# Finding the strain along [001] under uniaxial stress that gives GaInN2 (Pmc2_1) the right volume per atom

At what strain along [001] under uniaxial stress does GaInN2 (Pmc2_1) arrive at a volume per atom of 13.72 Å³, give or take 0.01 Å³? The search below answers this with PBE calculations in VASP. Runs are available at -1.5, -1, -0.5 and 0 % and at no other settings.

Starting at 0 %, the calculation returns 13.79 Å³. It is known that stretching a crystal usually gives it more volume. Since the value found so far is too high, the search shifts accordingly to -1 %, where the result is 13.72 Å³. With that, the target of 13.72 Å³ is met within the tolerance, and two runs turned out to be enough.